The task is to find the biaxial strain in the (0001) plane at which the volume per atom of GaCuS2 (P3m1) reaches 19.1 Å³, within 0.1 Å³. Calculations with PET-OMat-S in UPET answer it. Only -2, -1, 0, +1 and +2 % can be used. Other settings are not available for runs.

The opening run uses 0 %. It yields 19.4 Å³. The value so far is too high. It is known that stretching a crystal usually gives it more volume. The next setting is therefore -2 %. It gives 18.8 Å³.

A straight line through the last two runs reaches the target at about -1.0 %. The nearest available setting is -1 %. It gives 19.1 Å³. This lies within the tolerance. The search took three runs.

The runs above are summarized in the table below. They are listed in the sequence in which they were run.

| strain (%) | volume per atom (Å³) |
|---|---|
| 0 | 19.4 |
| -2 | 18.8 |
| -1 | 19.1 |